Calculations with PBE, run in CP2K, are used here to find which of 11 crystals that contain zirconium has a formation energy of −3.4257 eV/atom, within a tolerance of 0.1000 eV/atom, testing one candidate at a time.

The starting point is the mean nearest-neighbour distance of each candidate, which earlier calculations have already supplied:

| candidate | mean nearest-neighbour distance (Å) |
|---|---|
| Zr3Hf2N5 (R-3m) | 2.2699 |
| ZrSiGe2 (P-4m2) | 2.5057 |
| ZrO2 (C2/m) | 2.0196 |
| BaZrAl2O6 (R32) | 2.0201 |
| ZrHfSe4 (P-4m2) | 2.6926 |
| ZrHfTi2Pb4O12 (Imm2) | 2.0462 |
| Zr3VCN3 (Amm2) | 2.2238 |
| Zr4CN3 (Cmmm) | 2.3121 |
| ZrPdSi2 (P4/mmm) | 2.7817 |
| Zr2NbCN2 (I4mm) | 2.2437 |
| La2Zr2O7 (Fd-3m) | 2.1809 |

In earlier results for crystals that contain zirconium, the mean nearest-neighbour distance and the formation energy have mostly risen together, so that a larger mean nearest-neighbour distance meant a higher formation energy. The search follows this trend.

1. The first candidate is ZrSiGe2, whose formation energy comes out at 0.3279 eV/atom.
2. To bring the value down toward the target, we take ZrO2, with a smaller mean nearest-neighbour distance of 2.0196 Å. Its result is −3.3674 eV/atom.

This is close enough to the target of −3.4257 eV/atom, so this crystal is the one the search was looking for, found after two runs.